Target: surface energy of 0.091 J/m² for AlGaAsN (P3m1), within 0.020 J/m². Setting to vary: thickness of a film with (11-20) faces. Calculations with PBE in the unnamed plane-wave code. We can compute at 5.4, 7.2, 9 and 10.8 Å and at no other settings.

Run 1, at 9 Å, gives 0.038 J/m².

Under the target. A second setting is needed, 10.8 Å. Result is -0.049 J/m².

Wrong direction. Next: 7.2 Å, on the other side. It gives 0.080 J/m².

This meets the target of 0.091 J/m². Done after three runs.